Calculations with Stillinger-Weber in LAMMPS 22 Jul 2025 are used to identify the share of S replaced by Se that brings the lattice parameter a of CdS (zinc blende) to 5.8875 Å, within 0.0100 Å. Results can be obtained at 0, 25, 50, 75 and 100 %, and at no other settings.

The first run, at 75 %, gives 5.9962 Å.
As the value is too high and the direction of change is not yet known, a second run at 50 % is performed, with a result of 5.9424 Å.
A straight line fitted to the last two values meets the target at approximately 24 %. The run at 25 %, the setting closest to this estimate, returns 5.8888 Å.
The target is thereby reached within the tolerance, and the search closes after three runs.